The strain along [001] under uniaxial stress at which SiGeO4 (Cmmm) attains a minimum direct gap of 4.686 eV, within 0.020 eV, is sought through calculations with mBJ in VASP. The crystal structures were relaxed beforehand with PBEsol. Values exist only at -2, -1, 0, +1 and +2 %, with no intermediate settings.

Initially, at -1 %, the value is 4.740 eV. The value is too high, and one run does not show which way to go, so 0 % is tried next: 4.635 eV. Between the neighbouring settings -1 % and 0 %, the result passes 4.686 eV, but neither setting comes within the tolerance. 0 % comes closest, with 4.635 eV. A linear estimate puts the target at about -0.5 %.